## Search over pressure for a target band gap in Ca2TaSbO6 (I4/m)

At which pressure does the band gap of Ca2TaSbO6 (I4/m) come to 1.70 eV, within 0.01 eV? Calculations with PBE in the unnamed plane-wave code give the answer. Results can be looked up for the settings 0, 2, 4 and 6 GPa, but not for any intermediate setting.

The first run, at 2 GPa, gives 1.66 eV. That is too low, and one run alone does not show which way to go, so a second run is made at 6 GPa. It gives 1.54 eV. A straight line through the two latest points meets the target at roughly 0.7 GPa, so the next run is at the nearest available setting, 0 GPa. It yields 1.72 eV. The closest result is 1.72 eV, obtained with 0 GPa. That setting and its neighbour form the pair 0 GPa and 2 GPa, whose results bracket 1.70 eV without either falling within the tolerance. A straight line between them meets the target at approximately 0.7 GPa.

Here are all the runs from this section, in the order they were made.

| pressure (GPa) | band gap (eV) |
|---|---|
| 2 | 1.66 |
| 6 | 1.54 |
| 0 | 1.72 |